### Adjusting pressure to reach a target density in PbF2 (fluorite)

Goal: find the pressure at which the density of PbF2 (fluorite) equals 8.11 g/cm³ to within 0.04 g/cm³. Method: PBEsol calculations in the unnamed code. Only the following settings can be used in a run: -2, -1, 0, 0.9, 2.1, 4.5, 15, 22.5 and 30 GPa.

The first setting tried is 0 GPa, which gives 7.94 g/cm³. At this point the result is too low. It is known that pressure raises the density. Applying this, the next setting is 4.5 GPa, and the run gives 8.36 g/cm³. A linear estimate from the last two runs puts the target near 1.82 GPa. We use the closest available setting, 2.1 GPa. It gives 8.14 g/cm³. The result meets the target of 8.11 g/cm³ within the tolerance. The search stops here.